Here 11 sheets that contain tantalum are screened for an energy above the bulk of 0.560 J/m², within 0.006 J/m². The energy above the bulk of each candidate is computed separately with PBE+D3(BJ) in the unnamed plane-wave code. The candidates are listed below together with their layer spacing. Each value is taken from earlier calculations.

| candidate | form | layer spacing (Å) |
|---|---|---|
| TaNbWS6 | 2 layers | 5.95 |
| Ta2PdSe5 | 2 layers | 6.46 |
| Ta3VSe8 | 2 layers | 6.31 |
| TaAsBr | 4 layers | 6.31 |
| HfTaSe4 | 2 layers | 6.10 |
| TaRhTe4 | 2 layers | 6.48 |
| Ta4MoS10 | 2 layers | 5.96 |
| TaSnSe2S2 | 2 layers | 5.84 |
| TaWSe4 | 2 layers | 6.33 |
| HfTaSe3S | 2 layers | 6.04 |
| Zr2HfTaS8 | 2 layers | 5.76 |

Earlier results for sheets that contain tantalum point to a relation between layer spacing and energy above the bulk. A larger layer spacing mostly comes with a higher energy above the bulk. The search is guided by this relation.

1. The first candidate is TaSnSe2S2. Its energy above the bulk comes out as 0.430 J/m².
2. Since the result is too low, Ta3VSe8 is chosen next for its larger layer spacing of 6.31 Å. It yields 0.562 J/m².

This value is within the tolerance. The search thus ends after two runs with this crystal.